We want the density of NiAuPdSn (P3m1) to come to 11.33 g/cm³, within 0.01 g/cm³, and ask which biaxial strain in the (11-20) plane achieves this. The answer comes from PBEsol calculations in VASP 6.6.1. We can carry out runs at -3, -2, -1 and 0 % and at no other settings.

The first run, at 0 %, gives 11.28 g/cm³. So far the value is too low. Physics gives a clear hint here: stretching a crystal usually lowers its density. Following that hint, we move to −2 % and obtain 11.39 g/cm³. The last two points, joined by a straight line, reach the target at about −0.9 %. At −1 %, the nearest setting, the result is 11.33 g/cm³. This meets the tolerance, and no further runs are needed.